Which of these 10 crystals that contain sulfur comes to a density of 9.31 g/cm³, within 0.10 g/cm³? Each is calculated in turn with vdW-DF-cx using SIESTA 5.4.2.

Below, the mean atomic mass is listed for each candidate. These values are already known.

| candidate | mean atomic mass (u) |
|---|---|
| Na2V3TeS6 (P-62m) | 43.2 |
| GaInS2 (P6_3mc) | 62.2 |
| CdZnS2 (P3m1) | 60.5 |
| ZnPbS2 (R3m) | 84.2 |
| Pt3TeSe4S (Cm) | 117.9 |
| HfSnS4 (P-3m1) | 70.9 |
| Ca2SeS (P4/mmm) | 47.8 |
| PbSnS2 (Pmc2_1) | 97.5 |
| Sb4SeS5 (P2_1/m) | 72.6 |
| Ta2SeS4 (C2/m) | 81.3 |

Within crystals that contain sulfur, earlier results link a higher mean atomic mass to a higher density in most cases. This points the search to the next candidate.

Starting with Sb4SeS5, we obtain a density of 5.02 g/cm³.

Too low. The next candidate should have a higher mean atomic mass, so we take Pt3TeSe4S (117.9 u). Its result is 9.26 g/cm³.

The search stops here, since this crystal meets the requirement. It took two runs.